We searched 16 crystals that contain sulfur for a shear modulus of 24 GPa within 2 GPa, running PET-OMAD-S in UPET on one candidate at a time. Earlier calculations had given the volume per atom for every candidate, as listed below.

| candidate | structure | volume per atom (Å³) |
|---|---|---|
| Sc2TeS2 | Immm | 24.1 |
| ZnHgS2 | R3m | 22.1 |
| Mg5SeS4 | R3m | 23.2 |
| Zn4TeSe2S | I-4 | 22.8 |
| Hf2Ge2SeS | P4mm | 17.6 |
| RbLiS | P4/nmm | 22.9 |
| Cd4Te2SeS | Pm | 30.2 |
| OsS2 | Pa-3 | 14.6 |
| Zn3Cd3Te5S | Cm | 29.3 |
| Cd5Te2SeS2 | I-4m2 | 29.0 |
| La4Te3S | Pm-3m | 30.5 |
| Zn4SeS3 | P-43m | 20.0 |
| NaAg2SbS4 | I-42m | 24.5 |
| CdBi2S4 | I-42d | 25.7 |
| TlNi2S2 | I4/mmm | 17.3 |
| HfS2 | Fd-3m | 22.1 |

We relied on a trend seen earlier for crystals that contain sulfur, where those with a larger volume per atom mostly had a lower shear modulus.

For the first candidate, RbLiS, the shear modulus came out as 18 GPa. Too low: the next choice was ZnHgS2, whose volume per atom was smaller at 22.1 Å³. The result was 23 GPa. This was the crystal being looked for, and the search ended there.